The volume per atom of InNi2Bi (Pmn2_1) was calculated with UPET at the PET-OMat-S level for several values of the strain along [010] under uniaxial stress, until a value of 17.811 Å³ was reached within 0.008 Å³. The available settings are restricted to 0, +1.2, +2.4 and +3.6 %.

At 0 %, a value of 17.751 Å³ was obtained. The value obtained so far was too low. Since stretching a crystal usually gives it more volume, the search moved to +1.2 %, which gave 17.807 Å³. This result agrees with the target within the tolerance, so that no further runs were required.